Matching a wanted band gap within crystals that contain fluorine

I searched 10 crystals that contain fluorine for a band gap of 7.6 eV, allowing 0.3 eV either way, calculating one candidate at a time with PBE in Elk. Before these calculations, the crystal structures were relaxed with PBEsol.

Here are the candidates with their mean atomic mass, which I had before the search.

```
candidate,structure,mean atomic mass (u)
SrF2,fluorite,41.87
Cd2PF,R-3m,68.70
KMgF3,cubic perovskite,24.08
Ca3PF3,Pm-3m,29.74
ZrNF,half-Heusler,41.41
SnNF,half-Heusler,50.57
KF,rock salt,29.05
AlF3,ReO3 type,20.99
CsCdF3,cubic perovskite,60.46
NaInF4,R-3m,35.63
```

I chose candidates using a trend from earlier results for crystals that contain fluorine. Within this group, a higher mean atomic mass is mostly accompanied by a smaller band gap.

First I calculated KF and got 6.3 eV. The result was below the target, so the next run was AlF3, with its lower mean atomic mass of 20.99 u. It gave 7.7 eV. The value is close enough to 7.6 eV, so this crystal is the one I wanted, found after two runs.